Sought among 9 crystals of space group P3m1: a volume per atom of 23.1 Å³, within 0.8 Å³. Candidates are calculated one at a time with PET-OMat-S in UPET 0.3.1. Known mean atomic mass of each candidate:

<table>
<tr><th>candidate</th><th>mean atomic mass (u)</th></tr>
<tr><td>Hf2TiCN2</td><td>74.15</td></tr>
<tr><td>BaSrZnAs2</td><td>88.03</td></tr>
<tr><td>Mg2CdHg3O6</td><td>71.57</td></tr>
<tr><td>Si5Ge6Pb</td><td>65.28</td></tr>
<tr><td>Mg2Zn3CdO6</td><td>37.76</td></tr>
<tr><td>Ga2InSb2P</td><td>88.13</td></tr>
<tr><td>Mg7CdTe2S6</td><td>45.63</td></tr>
<tr><td>Li3Mg5</td><td>17.79</td></tr>
<tr><td>MgZn2Pb3Te6</td><td>128.52</td></tr>
</table>

Earlier results for crystals of space group P3m1 show that a higher mean atomic mass mostly goes with a larger volume per atom. This guides the choice of candidates.

Starting with Ga2InSb2P: volume per atom 29.0 Å³. The value is above the target, so the next candidate has a lower mean atomic mass. This is Si5Ge6Pb (65.28 u), which gives 23.5 Å³. Match found after two runs: this crystal meets 23.1 Å³ within tolerance.